Which biaxial strain in the (001) plane gives MgNi3C (Pm-3m) the wanted mean nearest-neighbour distance

This search finds the biaxial strain in the (001) plane that gives MgNi3C (Pm-3m) a mean nearest-neighbour distance of 2.047 Å, within 0.003 Å. Each run is a PET-OMat-S calculation in UPET 0.3.1. Only the settings -3.6, -2.4, -1.2 and 0 % can be computed.

Run one, at −3.6 %: 2.011 Å.

The value so far is too low. Since stretching a crystal usually moves its atoms apart, the next run uses −2.4 %, which gives 2.028 Å.

By a linear estimate the target lies at about −1.1 %. The run at −1.2 %, the nearest setting, gives 2.045 Å.

That result meets the target of 2.047 Å within the tolerance. The search stops after three runs.